### Finding the biaxial strain in the (10-10) plane that gives K3NaS2O8 (P-3m1) a chosen volume per atom

Using optB88-vdW in SIESTA, we look for the biaxial strain in the (10-10) plane at which the volume per atom of K3NaS2O8 (P-3m1) equals 14.119 Å³ to within 0.040 Å³. For this question the available settings are -1.2, 0, +1.2 and +2.4 %. Intermediate values cannot be run.

Our starting point is 0 %, which gives 14.396 Å³. The result so far is too high, and stretching a crystal usually gives it more volume. On that basis the search continues with -1.2 %, which returns 14.141 Å³. This meets the target of 14.119 Å³ within the tolerance, so no further runs are needed.